We want to find, among 14 nitrogen-doped crystals that contain phosphorus, a crystal with a gap between filled and empty levels of 0.75 eV, allowing 0.05 eV either way. The gap between filled and empty levels is calculated for one candidate after another with r2SCAN in the unnamed plane-wave code. Here is the distance to the site's neighbours for each candidate, as found in earlier calculations.

| candidate | crystal structure | defect | mean distance to neighbours (Å) |
|---|---|---|---|
| CdGeP2 | I-42d | N-doped, cell of 32 atoms | 2.149 |
| AlGa2In3P6 | Cm | N-doped, cell of 36 atoms | 2.174 |
| Al2Ga2As3P | P-4m2 | N-doped, cell of 32 atoms | 2.017 |
| Ca4P2O | I4/mmm | N-doped, cell of 35 atoms | 2.258 |
| AlIn5As2P4 | Cm | N-doped, cell of 36 atoms | 2.191 |
| Na3InP2O8 | C2/m | N-doped, cell of 42 atoms | 1.642 |
| Ga3InP4 | Amm2 | N-doped, cell of 32 atoms | 2.098 |
| YPO4 | I4_1/amd | N-doped, cell of 36 atoms | 1.625 |
| ZnSnP2 | I-42d | N-doped, cell of 32 atoms | 2.138 |
| CdSiP2 | I-42d | N-doped, cell of 32 atoms | 2.129 |
| Al4SbAs2P | P-42m | N-doped, cell of 64 atoms | 2.024 |
| GaAlP2 | R3m | N-doped, cell of 28 atoms | 1.961 |
| Ga5InP6 | Cm | N-doped, cell of 24 atoms | 2.119 |
| SnP2O7 | P-1 | N-doped, cell of 40 atoms | 1.611 |

Earlier results for nitrogen-doped crystals that contain phosphorus show that those with a larger distance to the site's neighbours mostly have a smaller gap between filled and empty levels. We can use this to guide our choice.

First up is N-doped AlIn5As2P4, for which we obtain 0.62 eV. The result is below the target. Following the rule of thumb, we move to a smaller distance to the site's neighbours and choose N-doped ZnSnP2 (2.138 Å), which gives 0.69 eV. If the distance to the site's neighbours and the result were linked by a straight line, the target would sit at about 2.093 Å. We choose N-doped Ga3InP4, whose distance to the site's neighbours of 2.098 Å is closest, and get 0.54 eV. Against our expectation, N-doped Ga3InP4 gives a result further from the target. Clearly more than the distance to the site's neighbours matters here, and we carry on. To bring the value up toward the target, we try N-doped Al2Ga2As3P, with a smaller distance to the site's neighbours of 2.017 Å. The result is 0.85 eV. From a linear estimate through the last two points, the target lay near a distance to the site's neighbours of 2.043 Å. The nearest candidate left was N-doped Al4SbAs2P, with 2.024 Å. Its result was 0.78 eV. This crystal matches the target closely enough, and the search is complete.